The question here is at which strain along [1-100] under uniaxial stress the volume per atom of NbS (NiAs type) reaches 15.075 Å³, within 0.020 Å³. We answer it with HSE06 calculations in the unnamed plane-wave code. Only the following settings are available for runs: -3, -1.5, 0, +1.5 and +3 %.

Our first setting is 0 %, which gives 15.257 Å³. Running −3 % next gives 15.084 Å³. This setting was chosen because the value was too high and stretching a crystal usually gives it more volume. That is close enough to 15.075 Å³, and the search ends after two runs.